At which thickness of a hydrogen-capped film with (110) faces does the minimum direct gap of SiGe (zinc blende) come to 1.395 eV, within 0.030 eV? This is answered with calculations in GPAW, using HSE06@PBE. The geometries come from an earlier relaxation with PBEsol, a separate method. Calculations are available only at 5.9, 9.8, 13.7 and 17.6 Å.

The search starts at 5.9 Å. The result is 2.162 eV.

With the starting setting at the edge of what is available and its result above the target, the search can only proceed in one direction. It moves to 13.7 Å, where the calculation returns 1.496 eV.

The direction was right, but the step was too short. We go further, to 17.6 Å. This gives 1.412 eV.

This value is close enough to 1.395 eV. The search ends after three runs.

The table below gives each run in turn. The sequence matches the order of the work.

```
thickness (Å)	minimum direct gap (eV)
5.9	2.162
13.7	1.496
17.6	1.412
```